The Fermi velocity of FePd (R-3m) as a function of biaxial strain in the (0001) plane

To determine the biaxial strain in the (0001) plane that gives FePd (R-3m) a Fermi velocity of 4.20 ×10⁵ m/s (within 0.02 ×10⁵ m/s), I performed calculations with LDA in VASP. The atomic positions and cell shapes are those obtained by an earlier relaxation with PBEsol. The available data are limited to the settings -3, -2, -1 and 0 %.

The first run, at 0 %, gives 3.88 ×10⁵ m/s. I began at one end of the range of settings, and the result there was too low. All remaining candidates lie on the opposite side, so the second run uses -2 %. It gives 4.20 ×10⁵ m/s. This meets the target of 4.20 ×10⁵ m/s within the tolerance, which concludes the search.